At which biaxial strain in the (0001) plane does the density of Fe2Ni3 (P-3m1) reach 9.16 g/cm³, within 0.03 g/cm³? Calculations with EAM in LAMMPS answer this. No setting other than -4.5, -3, -1.5 and 0 % can be run.

The run at 0 % comes first and gives 8.75 g/cm³. With the value too low and given that stretching a crystal usually lowers its density, the search continues at −1.5 %: 8.96 g/cm³. A straight line through the last two runs reaches the target near −2.9 %. The nearest available setting, −3 %, gives 9.18 g/cm³. The result is within tolerance, which ends the search after three runs.

The table lists every run above in order.

| strain (%) | density (g/cm³) |
|---|---|
| 0 | 8.75 |
| −1.5 | 8.96 |
| −3 | 9.18 |